### Worked exercise: searching crystals that contain vanadium for a given Debye temperature

Which of 10 crystals that contain vanadium has a Debye temperature of 160 K, within 10 K? The Debye temperature is calculated with SevenNet-l3i5 in SevenNet, one candidate at a time. The table below lists the mean nearest-neighbour distance for each candidate, taken from earlier calculations.

```
candidate	structure	mean nearest-neighbour distance (Å)
Hf4VCN4	R3m	2.215
VAl3O6	R-3	1.889
TiV3N4	Pm-3m	2.081
Ta4VN5	I4/m	2.124
ZrV3Si2Ge2	Pm	2.484
TiVSiC	R3m	2.186
VSbSe4	Imma	2.567
HfTi2VO8	P-1	1.966
HfVN2	P4/mmm	2.190
Ti3VO8	C2/m	1.954
```

Since earlier results for crystals that contain vanadium show the Debye temperature mostly falling as the mean nearest-neighbour distance rises, we choose candidates with this in mind.

Our first choice is Hf4VCN4, which gives 440 K. This is too high, so we turn to a crystal with a larger mean nearest-neighbour distance: VSbSe4, with 2.567 Å. It gives 163 K. This crystal meets the requirement, and we stop here after two runs.